The question is which strain along [0001] under uniaxial stress brings the density of ZrNbC2 (R-3m) to 7.124 g/cm³, within 0.005 g/cm³. Calculations with PET-MAD-S 1.6 in UPET answer it. The available settings are -1.5, -0.75, 0, +0.75 and +1.5 %. No others can be run.

Run one is at 0 %. It gives 7.174 g/cm³. So far the result is too high. Since stretching a crystal usually lowers its density, the next setting is +1.5 %. It gave 7.122 g/cm³. This is close enough to 7.124 g/cm³. The search is complete. An interpolation between the runs places an exact 7.124 g/cm³ at about +1.442 %.